# The strain along a shortest lattice vector under uniaxial stress required for a chosen minimum direct gap in WMoSe4 (single layer)

The minimum direct gap of WMoSe4 (single layer) depends on the strain along a shortest lattice vector under uniaxial stress. We seek the setting that gives 2.03 eV, within 0.01 eV, using calculations with GLLB-SC in GPAW. It should be mentioned that the crystal structures had been relaxed with PBEsol before these values were calculated. Only the settings 0, +0.8, +1.6 and +2.4 % may be used for runs. Intermediate values are not accessible.

We begin at 0 %, which yields 2.15 eV. The first run was made at the extreme setting, and the value obtained is too high. Only settings on one side remain, so +1.6 % is taken next. It gives 2.07 eV. A straight line through the last two runs reaches the target at about +2.40 %. The nearest available setting is +2.4 %, which gives 2.02 eV. The result is within the tolerance, so the target of 2.03 eV is met and no further runs are needed.